**Finding the biaxial strain in the (001) plane that gives HfTa2Nb2N5 (I4mm) a chosen in-plane stress**

Which biaxial strain in the (001) plane gives HfTa2Nb2N5 (I4mm) an in-plane stress of 6.5 GPa? The tolerance is 1.0 GPa. Runs with PBEsol in VASP settle this. Only the settings -1.6, -0.8, +0.8 and +1.6 % are available for runs.

Run one is at −1.6 %. It gives −14.8 GPa.

The result up to now is too low. The relevant fact is that more stretching needs more tensile stress. This points toward −0.8 %. At −0.8 % the value is −7.1 GPa.

A linear estimate from the last two runs puts the target near +0.61 %. The run is made at +0.8 %, the closest setting. The result is 6.2 GPa.

The result matches the target of 6.5 GPa within the tolerance. The search stops after three runs.